Task: among 9 crystals of space group C2/m that contain nitrogen, find one whose band gap is 3.048 eV, within 0.070 eV. The band gap comes from HSE06 calculations in the unnamed code, done one at a time.

For each candidate, the formation energy is already known from previous calculations. The table lists these values.

```
candidate	formation energy (eV/atom)
Ca3ZrHf2N6	-1.630
Y3Sc2GaN6	-1.513
Sc2Ga2InN5	-0.759
Y2Sc2InN5	-1.470
Y3Sc2InN6	-1.510
Zr3TiNb2N6	-1.555
Y3Sc2AlN6	-1.668
Ca3Zr2HfN6	-1.618
Sc2Al2InN5	-1.193
```

Among crystals of space group C2/m that contain nitrogen, a higher formation energy mostly goes with a larger band gap, according to earlier results. The search uses this as a guide. The first candidate is Y2Sc2InN5. Its band gap comes out as 1.753 eV. The result is below the target. A crystal with a higher formation energy is next, Sc2Al2InN5 at −1.193 eV/atom, and it gives 3.018 eV. This crystal meets the target, which ends the search after two runs.